Target: a density of states near the Fermi level of 0.31 states/eV per atom, within 0.02 states/eV per atom, among 13 crystals that contain copper. Each candidate is calculated separately with rVV10 in VASP. The crystal structures were relaxed with PBEsol beforehand. Each candidate's mean atomic mass is already available. The list:

| candidate | structure | mean atomic mass (u) |
|---|---|---|
| Cu3Se2 | P-42_1m | 69.7 |
| Al3Cu5 | Cmmm | 49.8 |
| CuAuO2 | R-3m | 73.1 |
| TiCu2Au | P4/mmm | 93.0 |
| Cu3PtSn4 | P2/m | 107.6 |
| Al6NiCu2 | P-3m1 | 38.6 |
| Zr4Cu4HgGe | Cmmm | 89.2 |
| Al4CoNi2Cu | Pmmm | 43.5 |
| Fe2Ni2CuPt3 | Pmmm | 109.7 |
| Al6CoCu2 | P-3m1 | 38.7 |
| Al3InCu2 | Fmm2 | 53.8 |
| Al6Cu2Ru | P-3m1 | 43.3 |
| Al6Cu2Pt | P-3m1 | 53.8 |

For crystals that contain copper, previous results show the density of states near the Fermi level is mostly higher where the mean atomic mass is higher. We use this to pick the next candidate.

Starting with Cu3PtSn4, the calculated density of states near the Fermi level is 0.34 states/eV per atom.

Too high. Going to a lower mean atomic mass, I picked TiCu2Au (93.0 u), which gives 0.76 states/eV per atom.

With TiCu2Au, the result moved off target despite its mean atomic mass. The search goes on. To bring the result down toward the target, we choose a lower mean atomic mass: Al6Cu2Ru with 43.3 u, giving 0.38 states/eV per atom.

That's too high, so next is a crystal with a lower mean atomic mass: Al6NiCu2, at 38.6 u. It gives 0.33 states/eV per atom.

So this crystal is the one, and no further candidates need checking.